**Target lattice thermal conductivity at 300 K: candidates among crystals that contain tin**

We search 9 crystals that contain tin for a lattice thermal conductivity at 300 K of 22.24 W/(m K), allowing 1.00 W/(m K). The lattice thermal conductivity at 300 K of each candidate is computed separately with PBEsol in GPAW 26.7.0.

The table lists the Debye temperature for each candidate, taken from earlier calculations.

| candidate | structure | elastic Debye temperature (K) |
|---|---|---|
| TaCoSn | half-Heusler | 366.3 |
| SnO2 | rutile | 521.9 |
| Si7SnC8 | F-43m | 954.0 |
| TiSnC2 | P-4m2 | 427.3 |
| Si2Sn | I-4m2 | 377.2 |
| Si4GeSn | I-4m2 | 428.0 |
| Si7Sn | P-4m2 | 494.8 |
| GeSnO4 | Cmmm | 606.9 |
| Si7Sn | I-42m | 500.3 |

The choice is guided by earlier results for crystals that contain tin: where the Debye temperature is higher, the lattice thermal conductivity at 300 K is mostly higher as well.

First, Si7Sn (I-42m): the result is 33.55 W/(m K). Since the value is above the target, we turn to Si4GeSn, with a lower Debye temperature of 428.0 K. It returns 31.58 W/(m K). Too high. The next choice is Si2Sn, whose Debye temperature of 377.2 K is lower, and its result is 31.51 W/(m K). To bring the value down, the next candidate has a lower Debye temperature. This is TaCoSn at 366.3 K, giving 22.17 W/(m K). This crystal falls within the tolerance and is therefore the match. The search took four runs.